Among 13 crystals of three elements, one with an effective hole mass of 0.47 mₑ within 0.10 mₑ is sought. r2SCAN+rVV10 calculations in VASP treat one candidate at a time. Before these calculations, all structures had been relaxed with PBEsol.

Earlier calculations provide the band gap for all candidates, as shown here.

```json
[
  {"candidate": "Sr2SnO4", "structure": "I4/mmm", "band gap (eV)": 3.6},
  {"candidate": "Sc3TaO7", "structure": "C222_1", "band gap (eV)": 3.9},
  {"candidate": "LiSbTe2", "structure": "P-3m1", "band gap (eV)": 0.8},
  {"candidate": "ZrSiC2", "structure": "R3m", "band gap (eV)": 1.2},
  {"candidate": "NaReO4", "structure": "I4_1/a", "band gap (eV)": 3.8},
  {"candidate": "HgPb3Te4", "structure": "R3m", "band gap (eV)": 0.6},
  {"candidate": "LuVO4", "structure": "I4_1/amd", "band gap (eV)": 3.3},
  {"candidate": "CaZnS2", "structure": "Pmmn", "band gap (eV)": 2.7},
  {"candidate": "Cd4HgTe5", "structure": "R3m", "band gap (eV)": 0.6},
  {"candidate": "Al2SiO5", "structure": "Pnnm", "band gap (eV)": 5.4},
  {"candidate": "AlGa5As6", "structure": "P3m1", "band gap (eV)": 1.0},
  {"candidate": "InBN2", "structure": "Pmn2_1", "band gap (eV)": 1.4},
  {"candidate": "SrLiP", "structure": "P-62m", "band gap (eV)": 1.6}
]
```

Among crystals of three elements, a larger band gap has mostly gone with a larger effective hole mass in earlier results. The choice of the next candidate relies on this, within crystals of three elements only.

1. A first calculation for LuVO4 yields 4.21 mₑ.
2. The next candidate, HgPb3Te4, has a smaller band gap of 0.6 eV and gives 0.41 mₑ.

This crystal is the one that was looked for. No further candidates are checked.